TiSi (Cmmm): the strain along [010] under uniaxial stress is sought at which the Fermi velocity equals 4.52 ×10⁵ m/s within 0.01 ×10⁵ m/s. Runs use PBE in the unnamed plane-wave code. The available settings are limited to -1, 0, +1 and +2 %.

The first run, at 0 %, gives 4.49 ×10⁵ m/s. The result falls short of the target, but one point does not fix the direction. Second run at -1 %: 4.52 ×10⁵ m/s. The result lies within tolerance. Total: two runs.